To find the pressure giving HfTiS4 (P2/m) a lattice parameter c of 5.9412 Å (tolerance 0.0050 Å), a series of PBE+D3(BJ) calculations was run in VASP. Calculations are available only at the following settings: 0, 1, 2 and 4 GPa.

Run 1 at 0 GPa gives 6.0375 Å. The current result is too high. Since pressure usually shortens the lattice parameters, the next run uses 2 GPa, on the side this indicates. It gives 5.9862 Å. A linear estimate from the last two points puts the target near 3.8 GPa. The run at 4 GPa, the closest available setting, gives 5.9390 Å. This is within the tolerance, and the search ends.

For reference, the runs are tabulated below in the order in which they were carried out.

| pressure (GPa) | c (Å) |
|---|---|
| 0 | 6.0375 |
| 2 | 5.9862 |
| 4 | 5.9390 |